Which of 10 crystals with the wurtzite structure reaches a minimum optical phonon frequency of 45 cm⁻¹, within 3 cm⁻¹? To answer this, the minimum optical phonon frequency is calculated with PET-OMat-S in UPET 0.3.1, one candidate after another.

The table below lists the candidates together with their mean atomic mass, which is already known.

\begin{tabular}{lr}
\hline
candidate & mean atomic mass (u) \\
\hline
SiSn & 73.40 \\
InAs & 94.87 \\
SiC & 20.05 \\
CdS & 72.23 \\
BAs & 42.87 \\
ZnSe & 72.18 \\
InP & 72.90 \\
InN & 64.41 \\
AlAs & 50.95 \\
GaAs & 72.32 \\
\hline
\end{tabular}

Among crystals with the wurtzite structure, a higher mean atomic mass has mostly gone together with a lower minimum optical phonon frequency in earlier results, which provides a guide for the search. For the first candidate, ZnSe, the result is 53 cm⁻¹. The result is too high, so a candidate with a higher mean atomic mass is needed, and SiSn, at 73.40 u, gives 45 cm⁻¹. With this result, the crystal in question is identified as the one that was sought, after two runs in total.